Finding the strain along [111] under uniaxial stress that gives BaVO3 (cubic perovskite) a target volume per atom

This section searches for the strain along [111] under uniaxial stress at which BaVO3 (cubic perovskite) has a volume per atom of 12.06 Å³, within 0.02 Å³. The runs use PBEsol in VASP 6.6.1. At present, the runs are limited to -3, -1.5, 0, +1.5 and +3 %.

At -1.5 %, the starting run gives 11.75 Å³.

It is known that stretching a crystal usually gives it more volume. With the current value too low, the next setting is +1.5 %, and it gives 11.95 Å³.

A linear estimate from the previous two runs gives about +3.2 %. Next comes +3 %, the nearest available setting, with 12.06 Å³.

That result is close enough to 12.06 Å³, and the search stops after three runs.